**Finding a crystal with a given maximum zone-centre phonon frequency without LO shift among crystals that contain calcium**

This record follows a search through 10 crystals that contain calcium for a maximum zone-centre phonon frequency without LO shift of 276 cm⁻¹, within 20 cm⁻¹. Each candidate is calculated in turn with SevenNet-l3i5, using SevenNet. Earlier calculations provide the bulk modulus for all candidates. They are collected here.

```
candidate      structure  bulk modulus (GPa)
Ca3SnO             Pm-3m               57.16
Ca2TaBiO6         P2_1/c              106.00
SrCa2F6            P-3m1               75.98
Na3CaLaSe4         P-43m               36.63
CaCdF4              C2/m               87.63
CaSn2PbO6         P4/mmm              145.40
Ca2Ge3O8            C2/m              130.02
CaZrO3              P4mm               91.38
Ca6Ti2ZnCoO12        R32              109.99
Ca2ZnCdO4         P4/mmm              123.25
```

Earlier results for crystals that contain calcium show that those with a higher bulk modulus mostly have a higher maximum zone-centre phonon frequency without LO shift. This guides the choice of the next candidate.

1. We start with Ca2ZnCdO4. Its maximum zone-centre phonon frequency without LO shift is 417 cm⁻¹.
2. The value is too high, which points to a lower bulk modulus. The next choice, Ca2TaBiO6 at 106.00 GPa, yields 746 cm⁻¹.
3. This did not go as the rule of thumb suggested: Ca2TaBiO6 is further from the target. The bulk modulus is only part of the picture, so we continue. Since the result exceeds the target, the next choice is Na3CaLaSe4, whose bulk modulus of 36.63 GPa is lower. It yields 233 cm⁻¹.
4. Since the value falls short of the target, Ca3SnO was taken next because of its higher bulk modulus of 57.16 GPa. The result is 283 cm⁻¹.

This is the crystal we were looking for, and the search ends here.